### Biaxial strain in the (10-10) plane as a control on the volume per atom of AlGa2Sb3 (P3m1)

The aim is to find the biaxial strain in the (10-10) plane at which AlGa2Sb3 (P3m1) attains a volume per atom of 28.4 Å³, to within 0.1 Å³. Calculations with PBEsol in VASP provide the answer. Runs are available at -1, 0, +1 and +2 % and at no other settings.

The search starts at 0 %, where the result is 28.8 Å³.
The search now has a value that is too high. Because stretching a crystal usually gives it more volume, it turns to -1 %, and this run produces 28.4 Å³.
This is within the tolerance of the target value, so the search ends.